We search for the biaxial strain in its plane that gives GeBiSbTe4 (single layer) a minimum direct gap of 0.45 eV within 0.01 eV. The minimum direct gap is calculated with PBE in FLEUR. Structure relaxation had been done separately with PBEsol. Only the settings 0, +1, +2 and +3 % are available for calculation.

Run 1 is at +1 % and gives 0.60 eV. Too high a value results. A second run at 0 % is made to find the direction and gives 0.64 eV. The last step went the wrong way. The next run is at +2 %, on the other side, and gives 0.53 eV. A linear estimate from the last two runs places the target near +3.5 %. The run at +3 %, the nearest available setting, gives 0.45 eV. This is within the tolerance. The search is complete.